Screening crystals of space group P-6m2 by density

Among 13 crystals of space group P-6m2, the aim was a density of 5.888 g/cm³ to within 0.200 g/cm³. Each candidate was calculated in turn with PBEsol in SIESTA. Below is the mean atomic mass of each candidate, which was known before the search.

```
candidate	mean atomic mass (u)
NbVCN	42.5
Mg2MoP2F	37.6
Mg2MoAs2F	52.2
Cu3SeO2	50.3
Li2AgSbO4	38.4
Al6CoRh	40.5
Mg2MoN2F	31.9
Ni4Si3Ge3	53.7
Mn4HgPb	104.6
TaSiC2	58.3
Li2TaAgO4	45.8
HfGaP2F	65.8
Ca3NbAs2C	53.6
```

The choice was guided by earlier results for crystals of space group P-6m2: a higher mean atomic mass mostly went with a higher density.

We started with Mg2MoN2F, which gave 4.609 g/cm³.

The result was below the target, so Li2TaAgO4 came next, at a higher mean atomic mass of 45.8 u. It gave 5.966 g/cm³.

It met the target of 5.888 g/cm³, so no further crystals were examined.